Among 14 crystals that contain zinc, we seek one with a formation energy of -0.940 eV/atom, allowing a deviation of 0.060 eV/atom. Each candidate is calculated separately with MACE-MPA-0, using MACE. Before any calculation of the target property, the mean atomic mass of every candidate was already available, as listed below.

| candidate | mean atomic mass (u) |
|---|---|
| ZnTe2O5 (Pbcn) | 50 |
| ZnCrFeCo (F-43m) | 58 |
| ZnBePb2As4 (I-42m) | 99 |
| Zn5Cd2O7 (R3m) | 47 |
| ZnFeNi2 (Pmmm) | 60 |
| Zn2TeS (R3m) | 73 |
| ZnPbTe2 (R-3m) | 132 |
| ZnSi2GeN4 (I-4) | 31 |
| Mg2ZnO3 (Cmc2_1) | 27 |
| ZnCd3O4 (Pm-3m) | 58 |
| ZnSnO2 (P4/mmm) | 54 |
| ZnO (rock salt) | 41 |
| MgZn3Te4 (Pm) | 91 |
| Mg6ZnCdS8 (Cmmm) | 36 |

For crystals that contain zinc, earlier results show that the mean atomic mass and the formation energy mostly rise together, with a higher mean atomic mass usually meaning a higher formation energy. This pattern guided which candidates were tried.

A first calculation, for Mg6ZnCdS8, returns -1.191 eV/atom. That result is too low, so the next candidate is a crystal with a higher mean atomic mass: Zn5Cd2O7, whose mean atomic mass is 47 u. It gives -1.411 eV/atom. Contrary to the rule of thumb, Zn5Cd2O7 took the value further from the target. The mean atomic mass evidently does not decide the outcome by itself, and the search goes on. Since the value lies below the target, the search moves to a higher mean atomic mass and takes Zn2TeS (73 u), which yields -0.589 eV/atom. Drawing a straight line through the two most recent results places the target near a mean atomic mass of 62 u. The nearest remaining candidate is ZnFeNi2 (60 u), which yields -0.113 eV/atom. With ZnFeNi2, the result moved the wrong way despite the rule of thumb, so other factors besides the mean atomic mass play a part. The search is continued. Since the value lies above the target, the search moves to a lower mean atomic mass and takes ZnSnO2 (54 u), which yields -0.936 eV/atom. That result matches the target of -0.940 eV/atom, so this crystal is the one that was sought.